A search among crystals of space group P4/mmm for a given longitudinal speed of sound

Calculations with LDA in SIESTA are made one candidate at a time to find which of 8 crystals of space group P4/mmm has a longitudinal speed of sound of 9.0 km/s, within 0.1 km/s. Previously calculated values of volume per atom are as follows.

| candidate | volume per atom (Å³) |
|---|---|
| Al2Co | 14.163 |
| TaNbSi2 | 16.273 |
| TaNbGe2 | 17.351 |
| Al2NiCu | 11.890 |
| ZrTiN2 | 10.562 |
| TaNbC2 | 10.825 |
| Ba2GaSbO6 | 12.987 |
| HfTaSi2 | 17.083 |

As a guide, earlier data on crystals of space group P4/mmm show that the longitudinal speed of sound is mostly lower for those whose volume per atom is larger.

The first candidate is Al2Co, with a calculated longitudinal speed of sound of 7.6 km/s. The result is too low. The next candidate, Al2NiCu, has a smaller volume per atom (11.890 Å³) and gives 6.7 km/s. Contrary to expectation, Al2NiCu gave a result further from the target, so the volume per atom is not the sole determinant. The search proceeds. Since the value falls short of the target, a crystal with a smaller volume per atom is chosen next. This is ZrTiN2, at 10.562 Å³, which gives 9.0 km/s. This matches the target within the tolerance, so this crystal is the one sought.